This page records a search for the biaxial strain in the (0001) plane that brings the density of Zn4HgSe2S3 (Cm) to 5.535 g/cm³ (tolerance 0.010 g/cm³), using Stillinger-Weber in LAMMPS. The only settings available for runs are -2, -1, 0, +1 and +2 %.

I started at 0 %, which gives 5.415 g/cm³. The result so far is too low. Since stretching a crystal usually lowers its density, I moved to -1 %, which gives 5.478 g/cm³.

From a linear estimate over the last two runs, the target should be near -1.9 %. The nearest setting I can use is -2 %: 5.539 g/cm³. This meets the target of 5.535 g/cm³ within the tolerance, and I stopped after three runs.